The question is which of 14 crystals of space group R3m that contain arsenic reaches a shear modulus of 38.4 GPa, within 0.7 GPa. We answer it by calculating one candidate after the other with PET-MAD-S 1.6+D3(BJ) in UPET. The volume per atom of each candidate is known from earlier calculations and is listed below.

| candidate | volume per atom (Å³) |
|---|---|
| GaInAs2 | 25.250 |
| AlIn6As7 | 27.166 |
| Ga5SbAs2P2 | 22.523 |
| Al4GaAsP4 | 20.631 |
| Al2SbAs | 25.763 |
| AlGa3TlAs5 | 23.934 |
| Al5SbAs3P | 23.299 |
| AlGa3Sb3As | 26.900 |
| Al3Ga2As5 | 22.524 |
| Al2Ga2InAs5 | 23.581 |
| Al3Ga4As7 | 22.495 |
| ZnCdAsI | 30.094 |
| MoAsBr | 20.529 |
| Al8As5P3 | 21.679 |

To choose the next candidate, we use a trend seen in earlier results for crystals of space group R3m that contain arsenic: where the volume per atom is larger, the shear modulus is mostly lower.

First we calculate AlIn6As7 and find 25.8 GPa. We fall short of the target, so the next candidate is Al5SbAs3P, with a smaller volume per atom of 23.299 Å³. Its result is 37.6 GPa. A straight line through the last two results puts the target at a volume per atom of about 23.037 Å³. Among the crystals left, Al3Ga2As5 comes nearest, with 22.524 Å³, and it gives 40.6 GPa. The search stops here without finding the crystal. The rule we followed, together with what we have computed, points to a volume per atom between 22.524 Å³ and 23.299 Å³, but no candidate left to try has a value there. Of the crystals examined, Al5SbAs3P came nearest, with 37.6 GPa.